### Adjustment of biaxial strain in the (0001) plane to reach a chosen effective hole mass for SrTiO3 (P6_3/mmc)

This section determines the biaxial strain in the (0001) plane at which the effective hole mass of SrTiO3 (P6_3/mmc) reaches 1.49 mₑ, within 0.01 mₑ. The answer is obtained from PBE calculations in VASP 6.6.1. The available runs are restricted to the settings 0, +1.2, +2.4 and +3.6 %.

At +3.6 %, the first run yields 1.59 mₑ. Because the initial run was made at the extreme setting and its value was too high, the search could continue in one direction only. At +2.4 % the value is 1.57 mₑ. Since the last step did not go far enough, the setting is advanced to +1.2 %, which yields 1.54 mₑ. The last two results, joined by a straight line, reach the target at roughly −0.8 %. At 0 %, the nearest available setting, the result is 1.49 mₑ. With this result the target of 1.49 mₑ is met within the tolerance, and the search ends.